The work function across films that contain zinc: finding a match

Our goal is a crystal with a work function of 3.847 eV, within 0.060 eV, among 11 films that contain zinc. With PBE in GPAW, we calculate one candidate at a time until we find one.

The table below lists the mean nearest-neighbour distance of every candidate, taken from earlier calculations.

| candidate | crystal structure | film | mean nearest-neighbour distance (Å) |
|---|---|---|---|
| Zn2NiCu(110) | – | 8 Å, Ni at the surface | 2.5202 |
| LiZn(111) | Fd-3m | 14.2 Å | 2.6293 |
| ZnHg(010) | – | 11 Å, Zn at the surface | 2.9344 |
| ZnRuB4(110) | Pmm2 | 4.9 Å | 1.8327 |
| Sr2ZnPdSi6(010) | Cm | 8.8 Å | 2.5994 |
| MgZn(001) | C2/m | 13.8 Å | 2.7724 |
| ZrHfZn2(110) | P4mm | 6.5 Å | 2.7765 |
| MgZnAg(001) | – | 10 Å, Ag at the surface | 2.8325 |
| ZnInNiSb(11-20) | P3m1 | 8.5 Å | 2.5474 |
| BaZn2(001) | Imma | 4.1 Å | 2.8572 |
| ZnCu2(100) | C2/m | 11.8 Å | 2.5478 |

Since earlier results for films that contain zinc show that those with a larger mean nearest-neighbour distance mostly have a smaller work function, we let the mean nearest-neighbour distance guide our choice.

1. The first candidate is BaZn2(001), and the calculation gives 2.338 eV.
2. Since we are below the target, the next candidate should have a smaller mean nearest-neighbour distance. We choose Zn2NiCu(110), whose mean nearest-neighbour distance is 2.5202 Å, and get 4.661 eV.
3. A straight line through the last two results puts the target at a mean nearest-neighbour distance of about 2.6383 Å. Nearest remaining: LiZn(111) (2.6293 Å), which gives 2.928 eV.
4. A straight line through the last two results puts the target at a mean nearest-neighbour distance of about 2.5714 Å. Of the candidates left, ZnCu2(100) is closest, at 2.5478 Å. It gives 4.269 eV.
5. The result lies above the target. Following the rule of thumb, we pick a crystal whose mean nearest-neighbour distance is larger, namely Sr2ZnPdSi6(010) (2.5994 Å), and obtain 3.593 eV.

After five runs, the search ends without a match. Judging by the results so far and the rule that guided the search, the crystal we want should have a mean nearest-neighbour distance between 2.5478 Å and 2.5994 Å, yet none of the untried candidates falls in that range. The closest result was that of Sr2ZnPdSi6(010), at 3.593 eV.